We seek the strain along [100] under uniaxial stress at which the Fermi velocity of Sn (I4_1/amd) comes to 14.706 ×10⁵ m/s, within 0.010 ×10⁵ m/s. Each run is a calculation with HSE06 in the unnamed plane-wave code. The settings open to calculation are -3.6, -2.4, -1.2 and 0 %.

We begin at 0 %. The result is 14.762 ×10⁵ m/s.

The opening run sat at one end of the range of settings. Its value is too high. This leaves only the settings on one side. The search continues with -2.4 %, which yields 14.708 ×10⁵ m/s. At -2.4 %, the value of 14.708 ×10⁵ m/s lies within the tolerance. The search ends after two runs.